Searching crystals that contain germanium for a given effective electron mass

Here the task is to find, among 12 crystals that contain germanium, a crystal whose effective electron mass is 0.77 mₑ, with a tolerance of 0.03 mₑ. Each candidate is calculated separately with mBJ, running VASP. These values rest on structures that had already been relaxed, using PBE rather than the present method.

From earlier calculations I already know the band gap of each candidate:

```
candidate,band gap (eV)
SiGe2SnO8 (Pmmm),3.057
SiGeO4 (P2_1),6.656
Hf4SiGeSn2O16 (P-4m2),4.818
Ge2BiSbSe5 (Cm),0.510
Si2GeSnO8 (P1),5.248
ZnCdGeO4 (Pmma),2.301
Zr2Si2GeSnN8 (Pm),2.753
SiGeSn2O8 (Pmmm),2.525
SiGeSn2O8 (P-1),2.869
GeSe (R3m),0.668
SiGeS4 (I-4),3.185
Ge2CO6 (C222),5.666
```

Within crystals that contain germanium, earlier results point to a trend: the band gap and the effective electron mass mostly increase together. I choose the next candidate with this in mind.

1. I start with SiGe2SnO8, whose effective electron mass comes out at 0.30 mₑ.
2. The result is too low. The next candidate should have a larger band gap, so I take Ge2CO6, with 5.666 eV, and obtain 0.55 mₑ.
3. That is too low, so I turn to a crystal with a larger band gap: SiGeO4, at 6.656 eV. It gives 0.77 mₑ.

This is close enough to the target of 0.77 mₑ, so I stop here with this crystal after three runs.